The aim is to find, among 11 films with (010) faces that contain boron, a crystal with a net spin moment per atom of 0.288 μB within 0.040 μB. Candidates are calculated one after another with PBEsol in GPAW. Earlier calculations give the mean nearest-neighbour distance for every candidate, as shown in the table.

```
candidate          crystal structure                    film  mean nearest-neighbour distance (Å)
FeCoB2(010)                   Pmc2_1                   3.9 Å                                1.861
Mn2Fe3Ni5B10(010)                  –  7 Å, Mn at the surface                                1.922
MnFeB2(010)                   Pmc2_1                   8.1 Å                                1.922
FeB(010)                        Pnma                   8.8 Å                                1.928
Mn2GaB(010)                   Pmn2_1                  19.4 Å                                2.106
Fe3Ni5Pd2B10(010)                  –  7 Å, Pd at the surface                                1.917
FeB4(010)                       Pnnm                   5.3 Å                                1.730
FeNiB2(010)                   Pmc2_1                   7.8 Å                                1.908
CrFeB2(010)                   Pmc2_1                  12.2 Å                                1.930
FeCoB(010)                      Ima2                  10.0 Å                                2.039
Fe3Co2Ni5B10(010)                  –  7 Å, Co at the surface                                1.925
```

Among films with (010) faces that contain boron, a larger mean nearest-neighbour distance mostly goes with a larger net spin moment per atom, according to earlier results. The search uses this to choose the next candidate. For Mn2Fe3Ni5B10(010), the first candidate, the calculated net spin moment per atom is 0.382 μB. The result lies above the target. The next candidate therefore has a smaller mean nearest-neighbour distance: FeNiB2(010), at 1.908 Å, which gives 0.289 μB. That matches the target of 0.288 μB, so this is the crystal that was sought.